# Matching of a target density within a set of crystals of three elements

Among 13 crystals of three elements, the one with a density of 4.233 g/cm³, within 0.300 g/cm³, is sought. The density is calculated for one candidate at a time with PBEsol in VASP. Known values of the mean atomic mass are collected for every candidate in the table below.

```
candidate,mean atomic mass (u)
Li4TeO5 (P-1),23.5
Ta3Co7W3 (R3m),115.9
AgSbSe2 (R-3m),96.9
Y3InN (Pm-3m),79.1
MgCr4O8 (R-3m),27.7
Hf5Si4N (R-3m),101.9
TlAuBi2 (P4/mmm),204.8
MgHgTe2 (P-4m2),120.0
Ti3AlCu2 (P4/mmm),49.6
Al2CoAg (P4mm),55.2
HfPdSi (half-Heusler),104.3
TaNbC (P-3m1),95.3
Zr3Cu4Pb2 (P-62m),104.7
```

Candidates were chosen with reference to earlier results for crystals of three elements, which show that a higher mean atomic mass mostly goes with a higher density.

A first calculation is performed for TaNbC and yields a density of 11.538 g/cm³. As the value exceeds the target, a candidate with a lower mean atomic mass is chosen, namely Li4TeO5 (23.5 u), which yields 4.267 g/cm³. For Li4TeO5, the calculated 4.267 g/cm³ meets the target of 4.233 g/cm³, so no further candidates are calculated.